The question addressed here is at which biaxial strain in the (100) plane the volume per atom of La2AlFeO6 (C2/m) comes to 11.885 Å³, allowing a deviation of 0.020 Å³. Calculations with PET-OMat-S, run in UPET, are used to answer it. Calculations in this data set can be run only at -2, -1, 0, +1 and +2 %, and no intermediate settings are available.

The first run, at +2 %, gives 12.021 Å³. The value so far was too high, and since stretching a crystal usually gives it more volume, the search moved to 0 %, which gave 11.816 Å³. From a straight line through the previous two points, the target should lie at about +0.7 %. The run at +1 %, the closest setting available, returns 11.878 Å³. That result lies close enough to the target of 11.885 Å³, and no further runs were needed.